Calculations with PBE+D3 in CP2K 2026.2, carried out for one candidate at a time, are used to find which of 16 crystals of two elements has a density of 4.3 g/cm³ within 0.2 g/cm³. The table below lists the candidates together with their known mean atomic mass.

```
candidate     structure  mean atomic mass (u)
SiO2             P3_121                 20.03
Cd3As2            Pn-3m                 97.41
Li3Ag             Fm-3m                 32.17
SnS2          CdI2 type                 60.94
BP            rock salt                 20.89
SrF2           fluorite                 41.87
Ca2As      antifluorite                 51.69
PbBi            WC type                208.09
LiCl        zinc blende                 21.20
Al2S3              C2/m                 30.03
GaAg            WC type                 88.80
LaIn3        Cu3Au type                120.84
GeSn                R3m                 95.67
GaS               P-6m2                 50.89
Ag2S       antifluorite                 82.60
Sb2Te3             R-3m                125.26
```

For crystals of two elements, previous results show a higher density in most cases where the mean atomic mass is higher. This relation directs the search.

Calculated first, SiO2 has a density of 2.7 g/cm³.

The value lies below the target. The search therefore moves to Ca2As, with a higher mean atomic mass of 51.69 u, and obtains 3.1 g/cm³.

A linear estimate from the last two results puts the target near a mean atomic mass of 146.67 u. The nearest remaining candidate is Sb2Te3, at 125.26 u, which yields 6.3 g/cm³.

Joining the two latest results by a straight line gives a mean atomic mass of roughly 79.28 u for the target. Among those left, Ag2S (82.60 u) is nearest, and its result is 7.0 g/cm³.

Against the expected trend, Ag2S gives a result further from the target. The mean atomic mass is evidently not the only factor, and the search goes on. As the result exceeds the target, the next candidate has a lower mean atomic mass. This is SnS2, at 60.94 u, which gives 4.4 g/cm³.

With its result inside the tolerance, this crystal is the one sought, and no further candidates are examined.